**Matching a chosen minimum optical phonon frequency within crystals of two elements**

The search covers 13 crystals of two elements, looking for a minimum optical phonon frequency of 80 cm⁻¹ give or take 8 cm⁻¹. Each candidate is calculated in turn, with HSE06 in the unnamed code.

The volume per atom of every candidate is already known from earlier calculations. The values are these.

| candidate | volume per atom (Å³) |
|---|---|
| Au3Pt (Cu3Au type) | 16.906 |
| Al2Co (antifluorite) | 14.558 |
| Cu2O (Pn-3m) | 13.082 |
| SiGe (P6_3mc) | 21.363 |
| Pt3Rh (Cu3Au type) | 14.722 |
| HfW2 (cubic Laves) | 18.183 |
| GaN (wurtzite) | 11.370 |
| ThBi (NiAs type) | 34.660 |
| Mg2C (antifluorite) | 13.226 |
| PtRh3 (Cu3Au type) | 13.892 |
| PdSn2 (fluorite) | 22.504 |
| ZnS (wurtzite) | 19.981 |
| Cu2S (Pn-3m) | 20.492 |

For crystals of two elements, earlier results link a larger volume per atom with a lower minimum optical phonon frequency in most cases. That trend steers the choice of candidate. For Al2Co, the first candidate, the minimum optical phonon frequency is 271 cm⁻¹. That is too high, so next comes a crystal with a larger volume per atom: PdSn2, at 22.504 Å³. It gives 130 cm⁻¹. Since the value is too high, ThBi is chosen for its larger volume per atom of 34.660 Å³. Its result is 82 cm⁻¹. That result meets the target of 80 cm⁻¹, and the search stops after three runs.